At which biaxial strain in the (0001) plane does InP (wurtzite) attain a band gap of 0.64 eV, to within 0.01 eV? This was determined from PBE+D3(BJ) calculations performed with SIESTA. Calculations are available only at the following settings: -2, -1, 0, +1 and +2 %.

The search started at 0 % with a result of 0.69 eV. This lies above the target. A second run at +1 %, needed to determine the direction of change, yields 0.64 eV. The result is within the tolerance, so no further runs were required.